Using WC in GPAW, I calculate the formation energy of one candidate at a time until one of 11 crystals that contain mercury reaches -0.346 eV/atom, within 0.010 eV/atom. From earlier calculations I already know the mean nearest-neighbour distance of each candidate:

```
candidate           mean nearest-neighbour distance (Å)
Cd2Hg2SeS3 (P3m1)                                2.5513
Hg6SeS5 (P3m1)                                   2.5629
Zn2HgTe2Se (I-4m2)                               2.5871
Cd3HgSe2S2 (P3m1)                                2.5630
KHgSb (P6_3mc)                                   3.0206
BeHgS2 (P6_3mc)                                  2.2004
YHg (R-3m)                                       3.1030
MgHgS2 (P6_3mc)                                  2.4794
HgZnTe2 (P3m1)                                   2.6787
Na3Hg (Fm-3m)                                    3.3025
ZnHgS2 (P6_3mc)                                  2.3779
```

For crystals that contain mercury, earlier results suggest that the formation energy is mostly higher where the mean nearest-neighbour distance is larger. I let this guide the search. First I calculate ZnHgS2, which gives -0.476 eV/atom. The result lies below the target. Next I take Zn2HgTe2Se, with a larger mean nearest-neighbour distance of 2.5871 Å, and obtain -0.368 eV/atom. The linear estimate from the last two results is a mean nearest-neighbour distance of about 2.6297 Å. Among the remaining crystals, HgZnTe2 with 2.6787 Å is nearest, and its result is -0.252 eV/atom. Here the search comes to an end with no crystal found. Everything I have computed, read together with the rule I followed, points to a mean nearest-neighbour distance between 2.5871 Å and 2.6787 Å. None of the candidates I have left untried lies there. The closest value came from Zn2HgTe2Se, with -0.368 eV/atom.